To identify which of 11 crystals of space group Fm-3m reaches a density of 9.72 g/cm³ within 0.30 g/cm³, the density is calculated candidate by candidate with PBE as implemented in VASP 6.6.1.

For all candidates the mean atomic mass is available beforehand, as given below.

| candidate | mean atomic mass (u) |
|---|---|
| KW3 | 147.65 |
| Li3La | 39.93 |
| Rb2SiF6 | 34.78 |
| Sr2RuSnO6 | 49.10 |
| In3W | 132.07 |
| K2TaSbO6 | 47.69 |
| Al3Au | 69.48 |
| Ag2SeBr6 | 86.02 |
| ScPb2BiO6 | 76.43 |
| NiMo3 | 86.64 |
| Fe3Sn | 71.56 |

Earlier results indicate that, within crystals of space group Fm-3m, the density mostly rises with the mean atomic mass: those with a higher mean atomic mass have a higher density. The search was directed on this basis.

The first candidate is K2TaSbO6, for which a density of 6.10 g/cm³ is obtained. This result is too low, so a crystal with a higher mean atomic mass is taken next: NiMo3, with a mean atomic mass of 86.64 u. It gives 9.78 g/cm³. This crystal is therefore the one that was sought, and the search was concluded after two runs.